## Crystals that contain nitrogen and their effective hole masses: finding a match

Let's find which of 11 crystals that contain nitrogen reaches an effective hole mass of 1.3 mₑ, within 0.1 mₑ. The effective hole mass of each candidate comes from LDA in Quantum ESPRESSO, one at a time. The structures weren't relaxed again. They had been relaxed with r2SCAN before. Earlier calculations give us the band gap for each candidate. They are collected here:

| candidate | structure | band gap (eV) |
|---|---|---|
| MgWN2 | P6_3/mmc | 1.0 |
| ScInN2 | R3m | 1.2 |
| CuSeCN | P6_3mc | 1.7 |
| InAlN2 | R3m | 0.8 |
| YScGaN3 | P3m1 | 0.7 |
| Ba2H3NO6 | P-62m | 2.7 |
| NaCNO | R3m | 4.2 |
| Sc5Al3N8 | P3m1 | 1.3 |
| Ca2H3NO6 | P-62m | 2.8 |
| ScIn3N4 | P3m1 | 0.5 |
| AlGa4In3N8 | Pm | 0.8 |

We can lean on what is known for crystals that contain nitrogen. There, those with a larger band gap have mostly shown a larger effective hole mass, and this guides the choice.

First we calculate AlGa4In3N8. The result is 0.3 mₑ.

Since that's too low, we look for a larger band gap. For CuSeCN the band gap is 1.7 eV, and the result is 0.5 mₑ.

We're under the target, so the next candidate should have a larger band gap. Ba2H3NO6 has 2.7 eV, and it comes out at 1.4 mₑ.

So this crystal is the match, and the search ends after three runs.